This experiment searches 13 crystals of space group P-3m1 that contain nitrogen for a lattice parameter a of 3.238 Å, allowing 0.020 Å either way. Each candidate is calculated separately with CHGNet 0.3.0, using the chgnet package. The following table lists the candidates with their mean atomic mass, which is known beforehand.

```
candidate  mean atomic mass (u)
Ti8Al4CN3                  34.1
HfTi3AlN3                  48.9
Sc2InN3                    41.1
Ti3CN2                     30.6
W3Mo5N8                    71.5
V2CN                       32.0
Ga2InN3                    49.4
Ba2NF                      76.9
YSc2N3                     36.8
MgBe2N2                    14.1
Zr2HfN3                    67.2
Al2InN3                    35.1
HfTiTaN3                   74.9
```

Among crystals of space group P-3m1 that contain nitrogen, a higher mean atomic mass has mostly gone together with a larger lattice parameter a in earlier results. The search uses this as a guide.

1. Starting with Ga2InN3, the calculated lattice parameter a is 3.113 Å.
2. The value is too low, so the search turns to a higher mean atomic mass: Zr2HfN3, at 67.2 u, gives 3.245 Å.

That is within the tolerance, so this is the crystal the search was meant to find.